### Crystals that contain zinc screened for a given minimum direct gap

Sought is a crystal among 16 crystals that contain zinc whose minimum direct gap is 1.00 eV (within 0.10 eV). Candidates are calculated one after the other with SCAN, using VASP. Prior to these calculations, the structures were relaxed with PBEsol. The table below gives the known mean atomic mass of every candidate.

```
candidate	structure	mean atomic mass (u)
MgZnCd2O4	P3m1	47.31
MgZnGe2O4	P3m1	37.37
ZnSe	zinc blende	72.18
ZnGeN2	Pna2_1	41.51
ZnAlGaO4	R3m	32.30
Mg4Zn3O7	R3m	28.95
Zn3P2O8	P2_1/c	29.70
Na2ZnGeO4	C222_1	31.00
Zn2Al3GaO8	Cm	29.24
Cu2ZnSnS4	I-4	54.93
ZnCd2Hg2S5	Imm2	85.17
Zn5TeSe2S2	I-4m2	67.66
Zn2CdSnO4	Pm	53.23
ZnCdSe2	P3m1	83.93
Zn2CdO3	Cm	48.53
Zn2TeSe	P3m1	84.33
```

Earlier results for crystals that contain zinc show that those with a higher mean atomic mass mostly have a smaller minimum direct gap. This was used to guide the choice of candidates. The first candidate is Zn2CdSnO4, for which 2.10 eV is obtained. With the result above the target, ZnSe is calculated next, as its mean atomic mass of 72.18 u is higher. This yields 1.85 eV. Since the value is too high, a higher mean atomic mass is looked for. ZnCd2Hg2S5 (85.17 u) is chosen and gives 0.78 eV. The linear estimate from the last two results is a mean atomic mass of about 82.50 u. The remaining candidate nearest to that is ZnCdSe2, at 83.93 u, and it gave 1.16 eV. The result is above the target. Zn2TeSe, whose mean atomic mass is higher (84.33 u), is calculated next, and 0.90 eV is obtained. The target of 1.00 eV is met within the tolerance, so this crystal is the one that was looked for.